Calculations with PBEsol in the unnamed code are used to find a pressure for LaFeAsO (P4/nmm). At that setting, the volume per atom should equal 16.40 Å³ within 0.08 Å³. Only the settings -2, -1, 0, 0.3, 1.5, 3, 5, 7.5 and 10 GPa can be computed. Values between them are not available.

At -1 GPa, the starting point, the value is 16.84 Å³. The current value is too high. We recall that pressure lowers the volume per atom. This points to 0 GPa as the next setting, and the calculation gives 16.67 Å³. A straight line through the two latest results suggests about 1.59 GPa. Since 1.5 GPa is the nearest setting, we run there. It gives 16.43 Å³. The target of 16.40 Å³ is thus met. The search required three runs.

For reference, the runs are listed below in the order in which they were made.

| pressure (GPa) | volume per atom (Å³) |
|---|---|
| -1 | 16.84 |
| 0 | 16.67 |
| 1.5 | 16.43 |